The pressure at which ScNbO4 (P-4m2) reaches a target volume per atom

We want to find the pressure at which the volume per atom of ScNbO4 (P-4m2) reaches 10.815 Å³, within 0.020 Å³. To answer this, we run calculations with PBE in Quantum ESPRESSO. The calculations are possible at 0, 2, 4 and 6 GPa and at no other setting.

We start at 6 GPa and obtain 10.442 Å³. So far the result is too low. We know that pressure lowers the volume per atom. This points to 4 GPa, which yields 10.555 Å³.

The last two runs suggest, by a straight line, that the target lies at about -0.6 GPa. We therefore run at 0 GPa, the closest available choice, and get 10.807 Å³. The search stops here, with three runs in total, because this value matches 10.815 Å³ closely enough.